Using PBEsol in Quantum ESPRESSO, we determine the pressure at which Co2SO (P-6m2) attains a volume per atom of 9.988 Å³, to within 0.020 Å³. We compute this quantity only at 0, 2.5, 5 and 10 GPa.

A first calculation at 5 GPa gives 9.769 Å³. So far the value is too low. The known trend that pressure lowers the volume per atom points toward 0 GPa, and the run there produces 9.984 Å³. With this value inside the tolerance around the target of 9.988 Å³, the search concludes.